Among 12 crystals of space group Amm2 that contain oxygen, a crystal with a density of 7.72 g/cm³, within 0.10 g/cm³, was sought by calculating the density of one candidate after another with PBEsol in VASP. For all candidates, the mean atomic mass is known beforehand, as shown below.

```
candidate      mean atomic mass (u)
KTi2BiO6                       44.0
KHf2BiO6                       70.1
LiNbO3                         29.6
CaSn2PbO6                      58.1
Zr2TlSbO6                      60.5
LiTiWO5                        39.8
Ba2Zr4SnPbO12                  57.9
HfTiGe2O6                      46.8
Zr2GeSnO8                      41.8
CsNaTa2O6                      61.4
ZrHf6SnO16                     64.0
KZr2BiO6                       52.7
```

For crystals of space group Amm2 that contain oxygen, earlier calculations indicate that the density is mostly higher where the mean atomic mass is higher. The search made use of this.

Starting with HfTiGe2O6, the calculation gives a density of 6.01 g/cm³.

This is too low, so a crystal with a higher mean atomic mass is taken next: Zr2TlSbO6, with a mean atomic mass of 60.5 u. It gives 7.00 g/cm³.

Since the value falls short of the target, the next candidate is ZrHf6SnO16, whose mean atomic mass is higher at 64.0 u. Its result is 9.72 g/cm³.

According to a linear estimate, the target corresponds to a mean atomic mass of about 61.4 u. The candidate closest to this among those left is CsNaTa2O6 (61.4 u), with a result of 7.78 g/cm³.

Its result meets the target of 7.72 g/cm³ within the tolerance, which identifies it as the crystal sought.